Screening crystals of three elements for a target effective hole mass

To find which of 9 crystals of three elements came to an effective hole mass of 0.754 mₑ, within 0.080 mₑ, candidates were calculated singly in GPAW with local orbitals with PBE. Structural relaxation had been done beforehand with PBEsol. The band gap of each candidate, known from earlier calculations, was as follows.

```
candidate  structure  band gap (eV)
Al3In2P5        Imm2           1.30
ZnBeS2         P-4m2           3.20
Ge2SiN4           Pm           2.92
GeSnF4        C222_1           3.53
Al4SeS3           Pm           1.87
WSnO5         Pmn2_1           0.63
GaBP2          P-4m2           0.47
Si3SnO8           C2           3.58
Ga4SeS3           Pm           1.77
```

Among crystals of three elements, a larger band gap had mostly gone with a larger effective hole mass in earlier results. The choice was guided by this.

1. Ge2SiN4 was calculated first. Its effective hole mass was 1.437 mₑ.
2. To bring the value down, Al4SeS3 was calculated next, its band gap being 1.87 eV and thus smaller. The result was 0.872 mₑ.
3. A linear estimate from the last two results placed the target near a band gap of 1.65 eV. The closest candidate left was Ga4SeS3, with 1.77 eV, which gave 0.557 mₑ.

After three runs, the search ended without a match. The results so far and the rule that guided the search placed the band gap of the wanted crystal between 1.77 eV and 1.87 eV, but none of the untried candidates fell in that range. The closest result was that of Al4SeS3, at 0.872 mₑ.